Biaxial strain in the (001) plane as a handle on the minimum direct gap of TiSnPb2O6 (P4mm)

What we want is the biaxial strain in the (001) plane at which TiSnPb2O6 (P4mm) has a minimum direct gap of 2.89 eV, give or take 0.02 eV. To find it, we run HSEsol calculations in VASP. Before any of these calculations, the crystal structures had been relaxed with PBE, which is another method. Before guessing, remember that the setting can only be -4.5, -3, -1.5 and 0 %, because those are the runs we are able to do.

At 0 %, the first calculation comes out at 3.24 eV. Look at where we started: an end of the range, and the value was already too high. Only one direction is left, so we go to -1.5 %, which gives 3.07 eV. Put a straight line through the last two results and it crosses the target around -3.1 %. The closest setting on offer is -3 %, which gives 3.00 eV. If the change were linear, the target would be at about -5.4 %. Nearest to that is -4.5 %, and the run there gives 2.88 eV. Close enough to 2.89 eV, and the search ends after four runs.